**Lattice parameter a of Si (diamond) and the share of Si replaced by C required for a given value**

The task is to find the share of Si replaced by C at which Si (diamond) has a lattice parameter a of 5.1297 Å, to within 0.0900 Å. The answer is sought through rSCAN calculations in GPAW. Only the settings 0, 12.5, 62.5, 87.5 and 100 % may be used for the runs.

The first calculation, at 62.5 %, yields 4.1822 Å. This is too low, and a single run cannot show which way to move, so a second run is made at 0 %. It gives 5.4411 Å. From the last two runs, a linear estimate puts the target at about 15 %. At 12.5 %, the nearest setting to this, the result is 5.1700 Å. That result lies within the tolerance, and the search is complete.